**Finding a target minimum optical phonon frequency among crystals of space group R3m**

This entry follows a search among 13 crystals of space group R3m for a minimum optical phonon frequency of 48.87 cm⁻¹, to within 6.00 cm⁻¹. Each candidate was calculated in turn with PBE+D3(BJ) in GPAW 26.7.0. For each candidate the mean atomic mass is already known. It is listed here.

```
candidate  mean atomic mass (u)
SnPbSbP                   119.7
SnPbBiP                   141.5
ZnSiN2                     30.4
SnPbAsP                   108.0
MoTeSe                    100.8
MoTeS                      85.2
GaS                        50.9
BiSbSe3                   113.5
ZnSnN2                     53.0
SiPbAs2                    96.3
Cd2AsBr                    94.9
Hg2AsI                    150.8
ZnCdAsBr                   83.2
```

Earlier results for crystals of space group R3m show that those with a higher mean atomic mass mostly have a lower minimum optical phonon frequency. This guides the choice of the next candidate. The first candidate is ZnSiN2, whose minimum optical phonon frequency comes out at 162.20 cm⁻¹. Too high, so we looked for a higher mean atomic mass. The choice is MoTeSe, whose mean atomic mass is 100.8 u, and the result is 138.74 cm⁻¹. That is too high, so a crystal with a higher mean atomic mass comes next: Hg2AsI, with a mean atomic mass of 150.8 u. It gives 18.05 cm⁻¹. The last two results, joined by a straight line, suggest a mean atomic mass of about 138.0 u. The nearest candidate still available is SnPbBiP at 141.5 u. It gives 25.54 cm⁻¹. A linear estimate from the last two results points to a mean atomic mass near 112.5 u. The closest remaining candidate is BiSbSe3, at 113.5 u, which yields 48.61 cm⁻¹. That settles it. This crystal is the one looked for, after five runs in total.